**The share of Fe replaced by Mn that gives Fe (bcc) a chosen density**

Here, PBEsol calculations in the unnamed code locate the share of Fe replaced by Mn that gives Fe (bcc) a density of 8.629 g/cm³ to within 0.007 g/cm³. Runs are possible at 0, 25, 50 and 100 % only.

Starting at 100 %, the calculation gives 8.714 g/cm³. The first result, from a setting at the end of the range, lies above the target. The remaining settings all lie on one side, and the search picks 50 % from them. This run returns 8.632 g/cm³. This meets the target of 8.629 g/cm³ within the tolerance, so no further run follows.